## Setting the strain normal to the plane of MgCdTe2 (P3m1) through the biaxial strain in the (0001) plane

The task was to find, by calculation with PBE+D3(BJ) in SIESTA, the biaxial strain in the (0001) plane at which MgCdTe2 (P3m1) has a strain normal to the plane of −0.817 % within 0.100 %. I should say that runs are possible at -1.6, -0.8, +0.8 and +1.6 % and at nothing in between.

I started at −0.8 %, which gave 0.673 %. The value so far is too high. Since a crystal that is stretched in a plane usually gets thinner across it, the next setting belongs on the side that corrects this, so I tried +1.6 %, which gives −1.565 %. Drawing a straight line through the last two results puts the target at roughly +0.80 %. The closest setting I could use was +0.8 %, and it gave −0.786 %. That meets the target within the tolerance, so there was no need to go further. In all, the search used three runs.